Using tblite 0.8.0 with GFN1-xTB, we go through 15 crystals of space group Pm, one at a time, to find a maximum zone-centre phonon frequency without LO shift of 288 cm⁻¹ within 30 cm⁻¹. Earlier calculations give the mean nearest-neighbour distance of each candidate, listed below.

```
candidate   mean nearest-neighbour distance (Å)
Si4GePbN8                                1.8063
Ga4SbAs2P                                2.4902
NbW3SeS7                                 2.4165
AlGa2As2P                                2.4272
Al4As3P                                  2.3897
Ga3BiN4                                  2.0458
AlB7P2N6                                 1.6026
Si5SnN8                                  1.7663
In6As5P                                  2.6129
Si5Sn2Pb                                 2.4667
Si5GeN8                                  1.7739
TiMoS4                                   2.4117
Al2Ga4SbP5                               2.4164
Al2Ga3InP6                               2.4178
Si5PbN8                                  1.7810
```

We let earlier results for crystals of space group Pm guide the choice. In those, the ones with a larger mean nearest-neighbour distance mostly have a lower maximum zone-centre phonon frequency without LO shift.

The search begins with Si4GePbN8, which gives 987 cm⁻¹.

With the result above the target, the next choice is TiMoS4, which has a larger mean nearest-neighbour distance of 2.4117 Å. Its result is 366 cm⁻¹.

The last two results, joined by a straight line, call for a mean nearest-neighbour distance of about 2.4877 Å. We take Ga4SbAs2P, the nearest remaining match at 2.4902 Å, and get 294 cm⁻¹.

With this result within the tolerance, we have found our crystal after three runs in total.